Picking one of the crystals of space group P-6m2 to match a mean nearest-neighbour distance

Target: mean nearest-neighbour distance equal to 2.63 Å within 0.04 Å, among 13 crystals of space group P-6m2. Method r2SCAN, code unnamed, one candidate per run.

Mean atomic mass is available for all candidates beforehand:

| candidate | mean atomic mass (u) |
|---|---|
| ScAlIn2O6 | 40 |
| Y6MgAg | 83 |
| Zr2TiNbN4 | 47 |
| TaNb2N3 | 68 |
| TaNb2P3 | 77 |
| TlAgTe | 147 |
| TaMo2CN2 | 69 |
| CuAuSn2 | 124 |
| Ta3W2N5 | 98 |
| Nb4AlSiN2 | 57 |
| TiW3N4 | 82 |
| Mo2SbP | 86 |
| ZnCdO2 | 52 |

In crystals of space group P-6m2, the mean atomic mass and mean nearest-neighbour distance have mostly moved together in earlier results: a higher mean atomic mass, a larger mean nearest-neighbour distance. That is used to pick the next candidate. First candidate: ZnCdO2, with a mean nearest-neighbour distance of 2.13 Å. That is below target. Next is Mo2SbP, with a higher mean atomic mass of 86 u. Result: 2.53 Å. A linear estimate through the last two runs gives about 95 u in mean atomic mass. The closest candidate not yet run is Ta3W2N5, at 98 u. It gives 2.21 Å. For Ta3W2N5 the value moved away from the target. The tendency with mean atomic mass does not hold here. Since the value is too low, a higher mean atomic mass is needed. CuAuSn2, with 124 u, gives 2.65 Å. That is close enough to 2.63 Å to be within the tolerance, so this crystal is the one sought.